Calculations with PBEsol in Quantum ESPRESSO 7.5 are used to locate the pressure at which Si3N4 (P6_3/m) has a lattice parameter c of 2.91 Å, within 0.01 Å. Calculations are available only at 0, 5, 10 and 15 GPa.

The initial run is made at 5 GPa and gives 2.89 Å. It is known that pressure usually shortens the lattice parameters. Given a result that is too low, the search continued with 0 GPa, which gave 2.91 Å. This lies within the tolerance, and the search ends after two runs.